For SrCuSeF (P4/nmm), the volume per atom should come to 17.648 Å³, within 0.009 Å³. Calculations with PET-OMAD-S in UPET 0.3.1 determine the strain along [110] under uniaxial stress needed. Calculations are available only at the following settings: -2, -1, 0, +1 and +2 %.

We start at +1 % and obtain 17.593 Å³. The value so far is too low. Since stretching a crystal usually gives it more volume, the next run moves to +2 %, which gives 17.642 Å³. The search is complete, since the result now meets the target of 17.648 Å³ within the tolerance. It used two runs.